The aim is to identify, among 12 point defects in crystals that contain niobium, a crystal whose change in volume per atom is 0.82 % within 0.09 %. Calculations with r2SCAN in the unnamed plane-wave code are performed on one candidate at a time. For each candidate the distance to the site's neighbours is known from prior calculations, as set out below.

```json
[
  {"candidate": "Nb3Te", "crystal structure": "Pm-3n", "defect": "Se-doped, cell of 32 atoms", "mean distance to neighbours (Å)": 2.9052},
  {"candidate": "LiNbO3", "crystal structure": "R3c", "defect": "Gd-doped, cell of 40 atoms", "mean distance to neighbours (Å)": 2.2252},
  {"candidate": "Nb", "crystal structure": "bcc", "defect": "Rh-doped, cell of 32 atoms", "mean distance to neighbours (Å)": 2.8217},
  {"candidate": "NbN", "crystal structure": "NiAs type", "defect": "Ag-doped, cell of 36 atoms", "mean distance to neighbours (Å)": 2.3566},
  {"candidate": "Li2TaNbO6", "crystal structure": "R3", "defect": "Zr-doped, cell of 40 atoms", "mean distance to neighbours (Å)": 2.0882},
  {"candidate": "LaNbO4", "crystal structure": "I4_1/a", "defect": "10% Ce", "mean distance to neighbours (Å)": 2.4897},
  {"candidate": "Nb2C", "crystal structure": "CdI2 type", "defect": "Zr-doped, cell of 27 atoms", "mean distance to neighbours (Å)": 2.2779},
  {"candidate": "TaNb3Al12", "crystal structure": "P2/m", "defect": "Ga-doped, cell of 32 atoms", "mean distance to neighbours (Å)": 2.8210},
  {"candidate": "NbIr3", "crystal structure": "Cu3Au type", "defect": "4.17% Co", "mean distance to neighbours (Å)": 2.7248},
  {"candidate": "Ba2NbGaO6", "crystal structure": "P4/mmm", "defect": "N-doped, cell of 40 atoms", "mean distance to neighbours (Å)": 2.0092},
  {"candidate": "Ta2Nb4C3", "crystal structure": "Cm", "defect": "Mo-doped, cell of 27 atoms", "mean distance to neighbours (Å)": 2.1621},
  {"candidate": "Ta2NbW5", "crystal structure": "P2/m", "defect": "12.5% Hf", "mean distance to neighbours (Å)": 2.8262}
]
```

For point defects in crystals that contain niobium, the change in volume per atom has been found in most cases to decrease as the distance to the site's neighbours increases, which informs the selection of the next candidate.

For Ga-doped TaNb3Al12, the first candidate, the change in volume per atom is found to be 0.01 %. Since the value falls short of the target, the search turns to a crystal with a smaller distance to the site's neighbours, namely NbIr3 with 4.17% Co (2.7248 Å). The result is −0.70 %. Against the expectation from the rule of thumb, NbIr3 with 4.17% Co gives a value further from the target. The distance to the site's neighbours is therefore not the sole factor, and the search proceeds. Since the value falls short of the target, the search turns to a crystal with a smaller distance to the site's neighbours, namely Zr-doped Nb2C (2.2779 Å). The result is 0.97 %. Joining the last two results by a straight line indicates a distance to the site's neighbours of roughly 2.3180 Å for the target. The nearest remaining candidate is Ag-doped NbN (2.3566 Å), which gives 0.82 %. This crystal is therefore the one sought, and the search concludes.